## Finding the biaxial strain in the plane normal to [001] that gives SiSe2 (Ibam) the wanted volume per atom

For SiSe2 (Ibam), the aim was to find the biaxial strain in the plane normal to [001] at which the volume per atom reaches 27.90 Å³, to within 0.10 Å³. The calculations were made with r2SCAN in the unnamed plane-wave code. Please keep in mind that the runs are restricted to -4.58, -1.25, -0.31 and 0 %.

The calculation at 0 %, the first of the series, gave 30.56 Å³. With the result too high, I relied on the fact that stretching a crystal usually gives it more volume. That points towards -0.31 %, which gave 30.38 Å³. The last two runs, joined by a straight line, suggest about -4.58 %. At -4.58 %, the nearest setting available, the result was 27.88 Å³. With this result the target is met within the tolerance, after three runs.